At which strain along [0001] under uniaxial stress does the mean nearest-neighbour distance of MgScGaO4 (R3m) reach 1.994 Å, within 0.001 Å? We answer this with calculations using PBE in VASP 6.6.1. Runs can be done at 0, +1.5, +3 and +4.5 %, and at no other setting.

Run 1 is at 0 % and gives 1.991 Å. The next run uses +3 % and gives 2.000 Å. This choice follows from two facts: the value so far is too low, and stretching a crystal usually moves its atoms apart. The linear estimate from the last two runs is about +1.0 %. At +1.5 %, the nearest available setting, the result is 1.995 Å. The result meets the target of 1.994 Å within the tolerance. The search stops here.

Here are all the runs from the steps above, in the order in which they were made.

| strain (%) | mean nearest-neighbour distance (Å) |
|---|---|
| 0 | 1.991 |
| 3 | 2.000 |
| 1.5 | 1.995 |